This section determines the pressure that brings the isotopically pure lattice thermal conductivity at 300 K of BN (wurtzite) to 1462 W/(m K), to within 9 W/(m K), using PBEsol as implemented in Quantum ESPRESSO. Calculations are available only at the settings 0, 3, 6 and 9 GPa.

The first run, at 0 GPa, gives 1288 W/(m K).
The result of the first run, made at an end of the range, is too low. Only settings on one side are left, and 6 GPa comes next, giving 1402 W/(m K).
A straight line through the last two runs reaches the target at about 9.2 GPa. The nearest available setting is 9 GPa, which gives 1461 W/(m K).
The result falls within the tolerance, which ends the search after three runs.

The complete sequence of runs is shown in the table that follows, from first to last.

```
pressure (GPa),"lattice thermal conductivity at 300 K, single isotopes (W/(m K))"
0,1288
6,1402
9,1461
```